The question here is at which pressure the mean nearest-neighbour distance of NaZn2TlF6 (Pmm2) reaches 2.1018 Å, within 0.0020 Å. We answer it with calculations using WC in GPAW 26.7.0. Calculations are available only at the following settings: 0, 2.5, 5 and 7.5 GPa.

At 5 GPa, the first run gives 2.1143 Å.

Given that the value is too high and that pressure usually brings the atoms closer together, the appropriate next setting is 7.5 GPa. It yields 2.1026 Å. The result lies within the tolerance, and no further runs are needed.